**Pressure required for a target density in Li2TiPbO4 (I-4m2)**

For Li2TiPbO4 (I-4m2), the pressure that gives a density of 5.910 g/cm³ within 0.010 g/cm³ is determined with LDA+U, using SIESTA. Runs are restricted to 0, 2, 4 and 6 GPa.

At 0 GPa, a value of 5.646 g/cm³ is obtained in the first run. Because pressure raises the density, and the value so far is too low, the search was moved to 4 GPa. A value of 5.821 g/cm³ was found. A linear estimate from the last two runs places the target at about 6.0 GPa. The run is made at 6 GPa, the nearest available setting, and gives 5.906 g/cm³. This is within the tolerance, and the search ends after three runs.